Target: a density of 6.73 g/cm³ for LaTeO (Cmce), within 0.02 g/cm³. I vary the share of La replaced by Y and calculate with PBEsol, using VASP. I have no settings other than 0, 25, 50, 75 and 100 % to work with.

I begin with 75 % and get 6.50 g/cm³. The value is too low, and one run gives no direction. Second run at 50 %: 6.63 g/cm³.

Drawing a straight line through the last two results, I expect the target at about 31 %. At 25 %, the nearest setting, the result is 6.73 g/cm³. This result is within the tolerance, so no further runs are needed.

Below are all runs, in the order in which I ran them.

| share replaced (%) | density (g/cm³) |
|---|---|
| 75 | 6.50 |
| 50 | 6.63 |
| 25 | 6.73 |